For Cd3Te2Se (P3m1), the lattice parameter a depends on the pressure. This search finds the pressure that gives a lattice parameter a of 4.416 Å, within 0.008 Å. The calculations are done with PBEsol+D3(BJ) in GPAW 26.7.0. Only the settings 0, 1.5, 3, 4.5 and 6 GPa are available for runs.

The search starts at 0 GPa. The result is 4.432 Å. The current value is too high. It is known that pressure usually shortens the lattice parameters. The search therefore moves to 3 GPa, which gives 4.355 Å.

One result at 0 GPa and one at 3 GPa lie on either side of the target. A run at 1.5 GPa falls between these settings. Its result is 4.391 Å. For 0 GPa and 1.5 GPa, the two results lie on opposite sides of 4.416 Å. These settings are neighbours, so no setting in between can be tried. Neither result is within the tolerance. The closer one is 4.432 Å, from 0 GPa. Linear interpolation gives an estimate of about 0.6 GPa.